This part of the report searches 9 crystals that contain cadmium for one with a band gap of 2.06 eV, within 0.10 eV, and the band gap of each candidate is calculated in turn with HSE06 in VASP 6.6.1. These calculations start from crystal structures which had been relaxed with PBEsol beforehand.

The table below lists the known mean atomic mass of all the candidates.

```
candidate,mean atomic mass (u)
Cd2Cu3AgGe2Te8 (C2),105.59
Zn3Cd3Te2Se3S (Cm),88.13
ZnCdGeSnO6 (R3),46.51
BaCdPF (P4/nmm),74.93
Zn2CdTeS2 (P3m1),72.48
In8CdHgSb8Se2 (Cm),118.18
CdHF (half-Heusler),44.14
Zn2Cd2GeSn3O12 (R3),48.82
HgCdTe2 (Cm),142.05
```

Earlier results for crystals that contain cadmium show that those with a higher mean atomic mass mostly have a smaller band gap, and this trend was used to guide the choice of candidates.

1. The search begins with Zn2CdTeS2, for which the calculation gives 1.24 eV.
2. Because the last result is too low, ZnCdGeSnO6 was taken next, as its mean atomic mass of 46.51 u is lower, and the calculation gives 3.23 eV.
3. The value is above the target, so the search moves to a candidate with a higher mean atomic mass. This is Zn2Cd2GeSn3O12, whose mean atomic mass is 48.82 u, and it gives 3.03 eV.

Over three runs, no crystal with the desired properties turned up. According to the guiding rule and the values computed along the way, the mean atomic mass of the wanted crystal ought to lie between 48.82 u and 72.48 u, but none of the remaining candidates does. The nearest value we reached was Zn2CdTeS2's, at 1.24 eV.